To find the biaxial strain in the (001) plane that brings the volume per atom of SiGeO4 (I4_1md) to 8.51 Å³ within 0.04 Å³, runs with PBEsol in GPAW are made at several settings. Runs could be performed at -3, -1.5, 0, +1.5 and +3 % and at no other settings.

The first run, at 0 %, gives 8.72 Å³.

The value so far was too high. Since stretching a crystal usually gives it more volume, the next run moved to −1.5 %, which gave 8.53 Å³. Since this is within the tolerance of the target value, the search was complete after two runs.